You wanted to know what thickness of a film with (11-20) faces brings the ionisation energy of MgCdS2 (R-3m) to 5.803 eV, give or take 0.020 eV. I ran r2SCAN calculations in VASP 6.6.1 to find out. The calculations can only be run at 3.8, 7.6, 11.4 and 15.2 Å.

The first run, at 11.4 Å, gave 5.346 eV. Since the result is below the target and one run says nothing about the direction, I ran a second calculation at 15.2 Å, which came to 5.324 eV. Since the last step took the value further from the target, I switched to 7.6 Å, on the other side, which gave 5.420 eV. That was the right direction but not far enough. Continuing to 3.8 Å gave 5.812 eV. This meets the target of 5.803 eV. The answer is therefore 3.8 Å, with 5.812 eV, found in four runs.